The goal is a work function of 2.91 eV, within 0.05 eV. The candidates are 9 films that contain carbon. We calculate them one after the other with PBE, using GPAW.

The table below shows the mean nearest-neighbour distance for each candidate. These values come from earlier calculations.

```
candidate,crystal structure,film,mean nearest-neighbour distance (Å)
Si3C(100),Fmm2,5.1 Å,1.89
MoSiC2(11-20),R3m,9.3 Å,1.91
HfNbC2(001),–,"9 Å, Hf at the surface",2.22
Y2C(11-20),R-3m,5.4 Å,2.31
Ta2NbC3(110),I4/mmm,9.0 Å,2.14
ZrC(001),–,"9 Å, Zr at the surface",2.30
TiTaNbC3(110),I4mm,4.4 Å,2.15
TaNb2C3(001),Immm,14.3 Å,2.19
Ta3W2C5(11-20),–,"8 Å, W at the surface",2.13
```

Which candidate comes next? For films that contain carbon, earlier results help. A larger mean nearest-neighbour distance there mostly means a smaller work function.

1. Candidate 1 is MoSiC2(11-20). We get a work function of 4.58 eV.
2. The result is too high, so we go to a larger mean nearest-neighbour distance. The next candidate is ZrC(001) (mean nearest-neighbour distance 2.30 Å). We get 3.88 eV.
3. This is too high. So we pick a crystal with a larger mean nearest-neighbour distance: Y2C(11-20), with 2.31 Å. It gives 2.92 eV.

Y2C(11-20) meets the target with 2.92 eV. We needed three runs in total.